### Crystals that contain caesium: screening by band gap

The band gap of 10 crystals that contain caesium is calculated one by one with r2SCAN+D3(BJ) in VASP 6.6.1 until one comes to 2.258 eV within 0.100 eV. Before these calculations, all structures had been relaxed with r2SCAN. Known values of mean atomic mass for all candidates:

| candidate | mean atomic mass (u) |
|---|---|
| CsSbF6 (R-3) | 46.08 |
| Cs2InAgCl2F4 (I4/mmm) | 63.54 |
| CsPbBr3 (cubic perovskite) | 115.96 |
| CsRbGe2Br6 (Pm) | 84.31 |
| CsTlICl (P4mm) | 124.91 |
| Cs2Pb2BrCl5 (I4/mmm) | 93.74 |
| Cs2SnBr6 (Fm-3m) | 95.99 |
| CsKF2 (P4/mmm) | 52.50 |
| CsKGe2Br6 (Pm) | 79.67 |
| CsSrCl3 (cubic perovskite) | 65.38 |

Earlier results for crystals that contain caesium show that those with a higher mean atomic mass mostly have a smaller band gap. This trend guides the choice of candidates, and it applies only to crystals that contain caesium.

The first candidate is CsKF2, with a band gap of 5.719 eV. This is too high, so a crystal with a higher mean atomic mass is next: CsPbBr3, with 115.96 u. It gives 2.044 eV. This is too low, so a crystal with a lower mean atomic mass is next: Cs2SnBr6, with 95.99 u. It gives 1.819 eV. With Cs2SnBr6, the result moved the wrong way despite its mean atomic mass. Other factors play a part, and the search goes on. The next candidate, Cs2Pb2BrCl5, has a lower mean atomic mass of 93.74 u and gives 2.296 eV. This matches the target of 2.258 eV within the tolerance, so the crystal is the one looked for.